Our aim was to tune the strain along [0001] under uniaxial stress until the density of CuSe (P6_3/mmc) came within 0.01 g/cm³ of 6.02 g/cm³. All runs were done in VASP 6.6.1 with PBEsol. The runs were limited to 0, +0.8, +1.6 and +2.4 %, so no other settings were available to us.

At 0 %, the result is 6.08 g/cm³. Since stretching a crystal usually lowers its density and our value was too high, it made sense to try +0.8 % next. That run gave 6.05 g/cm³. From a straight line through the last two runs we expect the target at about +1.60 %. The nearest setting is +1.6 %, giving 6.01 g/cm³. This meets the target of 6.02 g/cm³ within the tolerance, which ends the search.